A search of crystals with the Heusler structure that contain indium for a given longitudinal speed of sound

Which of 10 crystals with the Heusler structure that contain indium has a longitudinal speed of sound of 4.37 km/s, within 0.05 km/s? The longitudinal speed of sound is calculated for one candidate at a time with PBEsol in VASP. The volume per atom of each candidate is known from earlier calculations and is listed in the table below.

```
candidate  volume per atom (Å³)
HfInCu2                   15.71
TaInNi2                   14.18
ZrInCu2                   15.97
TmInAu2                   20.34
LuInPd2                   18.12
YInAg2                    20.33
LiIn2Pt                   17.25
TiInCu2                   14.65
Ca2LiIn                   27.73
LiIn2Pd                   17.26
```

Earlier results for crystals with the Heusler structure that contain indium show that those with a larger volume per atom mostly have a lower longitudinal speed of sound. This guides the choice of the next candidate. The first candidate is TaInNi2, with a longitudinal speed of sound of 4.79 km/s. Since the value is too high, the next crystal should have a larger volume per atom. The choice is LiIn2Pt, at 17.25 Å³, and it yields 3.75 km/s. A linear estimate from the last two results places the target near a volume per atom of 15.42 Å³. The closest remaining candidate is HfInCu2, with 15.71 Å³, which yields 4.38 km/s. This value satisfies the tolerance, and the search among the crystals stops with this one.